The task is to find the pressure that brings the change in volume per atom of NiSi (Pnma) to -2.930 % within 0.100 %. To this end, calculations were performed with SevenNet-l3i5 in SevenNet. The available settings are limited to 1.5, 3, 4.5 and 6 GPa, and calculations at intermediate values are not possible.

The initial run was made at 4.5 GPa and produced -2.312 %.

As the value is too high and the direction of the dependence is not yet known, a second run followed at 6 GPa, with the result -2.999 %. The tolerance is met, and the search is accordingly closed.